For CuSbF4 (Cmmm), we look for the pressure that brings the change in volume per atom to −5.188 %, allowing a deviation of 0.300 %, and we do so by running PBEsol calculations in GPAW 26.7.0. The only settings at which we can run the calculation are 2, 4, 6 and 8 GPa.

The first run, at 8 GPa, gives −9.330 %.

The first run was made at one end of the range of settings, and its value came out too low. Only settings on one side of it are left to try, so we turn next to 4 GPa, which gives −5.335 %. Since this is within the tolerance of the target, the search ends at this point.